## Control of volume per atom in PtIrRuMo3 (Amm2) by strain along [001] under uniaxial stress

For PtIrRuMo3 (Amm2), the strain along [001] under uniaxial stress is sought at which the volume per atom equals 15.021 Å³ to within 0.010 Å³. Each run uses r2SCAN in VASP. Calculations are available only at -2.4, -1.2, 0, +1.2 and +2.4 %.

We start at 0 %, which gives 14.872 Å³.

It is known that stretching a crystal usually gives it more volume. With the value so far too low, the search moves to +1.2 %, which yields 14.944 Å³.

A straight line through the last two runs reaches the target at about +2.5 %. The nearest available setting is +2.4 %, which gives 15.015 Å³.

The target value 15.021 Å³ is reached within the tolerance, which ends the search.